Among 11 crystals of two elements I want to find one with a Fermi velocity of 7.21 ×10⁵ m/s, within 0.30 ×10⁵ m/s. The Fermi velocity is computed with AM05 in VASP 6.6.1 for one candidate after another. The crystal structures had been relaxed beforehand with a different method, r2SCAN.

Each candidate comes with a known mean atomic mass, given in this table.

```json
[
  {"candidate": "NbMo", "structure": "Cmmm", "mean atomic mass (u)": 94},
  {"candidate": "NbW", "structure": "Cmmm", "mean atomic mass (u)": 138},
  {"candidate": "GeC", "structure": "WC type", "mean atomic mass (u)": 42},
  {"candidate": "Cu3Ir", "structure": "Cmmm", "mean atomic mass (u)": 96},
  {"candidate": "NaSb", "structure": "zinc blende", "mean atomic mass (u)": 72},
  {"candidate": "CuAg", "structure": "P3m1", "mean atomic mass (u)": 86},
  {"candidate": "TaNb", "structure": "Cmmm", "mean atomic mass (u)": 137},
  {"candidate": "CuF", "structure": "I4/mmm", "mean atomic mass (u)": 41},
  {"candidate": "NaSb", "structure": "rock salt", "mean atomic mass (u)": 72},
  {"candidate": "NbNi3", "structure": "I4/mmm", "mean atomic mass (u)": 67},
  {"candidate": "CuF", "structure": "zinc blende", "mean atomic mass (u)": 41}
]
```

I rely on a pattern seen earlier for crystals of two elements: those with a higher mean atomic mass mostly show a higher Fermi velocity.

To begin, I calculate TaNb and obtain a Fermi velocity of 5.27 ×10⁵ m/s.

The value falls short, so I look for a higher mean atomic mass and pick NbW, at 138 u. Its result is 7.09 ×10⁵ m/s.

With 7.09 ×10⁵ m/s, NbW meets the target. I needed two runs to get there.